This search looks for the pressure that brings the mean nearest-neighbour distance of LaN (rock salt) to 2.637 Å. A deviation of up to 0.004 Å is accepted. All runs use revTPSS in VASP. Runs were possible only at the settings 0, 3, 6 and 9 GPa.

Run one is at 0 GPa, with a result of 2.645 Å. The result so far is too high. It is known that pressure usually brings the atoms closer together. The next run therefore uses 3 GPa. It gives 2.625 Å. The target of 2.637 Å is not reached within the tolerance by any available setting. It lies between the results of the neighbouring settings 0 GPa and 3 GPa. The nearer result is 2.645 Å, obtained with 0 GPa. A linear estimate places the target at about 1.2 GPa.